**Searching crystals of space group P-6m2 for a target formation energy**

I ask which of 8 crystals of space group P-6m2 has a formation energy of 0.4143 eV/atom, within 0.0100 eV/atom, and calculate the formation energy one candidate at a time with PBE in the unnamed plane-wave code. The following table lists the mean atomic mass of all candidates, which is known beforehand.

| candidate | mean atomic mass (u) |
|---|---|
| TiNbC2 | 41.20 |
| Mn2In2N3Cl3 | 48.79 |
| ZrNbC2 | 52.04 |
| La2ScAlO6 | 44.58 |
| Na8Al3InPb4 | 75.53 |
| CaLiY6 | 72.56 |
| HfNbC2 | 73.85 |
| ZnCo4Pb | 84.72 |

Among crystals of space group P-6m2, a higher mean atomic mass has mostly gone with a higher formation energy in earlier results, and I rely on this to choose among the candidates.

For the first candidate, Na8Al3InPb4, the calculation gives −0.0021 eV/atom. Too low. A crystal with a higher mean atomic mass comes next, namely ZnCo4Pb at 84.72 u, which gives 0.4192 eV/atom. I therefore take this crystal as the one I was looking for, since its result meets the target within the tolerance. In total I made two runs.